# Crystals of space group I-4m2 that contain phosphorus: a search by shear modulus

Among 10 crystals of space group I-4m2 that contain phosphorus, which one has a shear modulus of 43 GPa, within 1 GPa? Calculations with PBE in VASP 6.6.1 check one candidate at a time.

We already have the formation energy of each candidate from earlier calculations. They are listed below.

| candidate | formation energy (eV/atom) |
|---|---|
| Al3AsP2 | -0.576 |
| Al2GaAs2P | -0.479 |
| Al4GaP5 | -0.587 |
| AlIn2SbP2 | -0.240 |
| K5SrCaP3 | -0.505 |
| In5As2P3 | -0.230 |
| Al3As2P | -0.528 |
| In3Sb2P | -0.120 |
| Al3P2N | -0.659 |
| B3PN2 | -0.496 |

We choose by formation energy. For crystals of space group I-4m2 that contain phosphorus, a higher formation energy has mostly gone with a lower shear modulus.

B3PN2 is calculated first. Its shear modulus is 249 GPa. This is too high, so we need a higher formation energy. In3Sb2P has -0.120 eV/atom. Its result is 22 GPa. Below the target. The next candidate, In5As2P3, has a lower formation energy of -0.230 eV/atom. It gives 28 GPa. This is too low, so we need a lower formation energy. AlIn2SbP2 has -0.240 eV/atom. Its result is 28 GPa. The result is below the target. We pick a crystal with a lower formation energy. This is Al2GaAs2P, at -0.479 eV/atom. It gives 43 GPa. This is the crystal we were looking for.